Among 8 crystals of space group R-3m, the search looks for one with a density of 11.338 g/cm³, within 0.300 g/cm³. Each candidate is calculated separately with PBE in CP2K. The table below gives the known mean atomic mass for every candidate.

| candidate | mean atomic mass (u) |
|---|---|
| Al2Ni3Cu3 | 52.6 |
| LiHF2 | 11.5 |
| LaY3Zr4O14 | 45.2 |
| Cs4PdPtF12 | 59.0 |
| Nb4Se3 | 86.9 |
| PdBi | 157.7 |
| NbW3 | 161.1 |
| Sc3GaN4 | 32.6 |

The choice of candidate follows a trend from earlier results for crystals of space group R-3m: where the mean atomic mass is higher, the density is mostly higher as well.

1. The search starts with Cs4PdPtF12, which gives 4.380 g/cm³.
2. The result is too low, so the next candidate has a higher mean atomic mass: PdBi, with 157.7 u. It gives 11.285 g/cm³.

This crystal is the one that was looked for, and the search ends after two runs.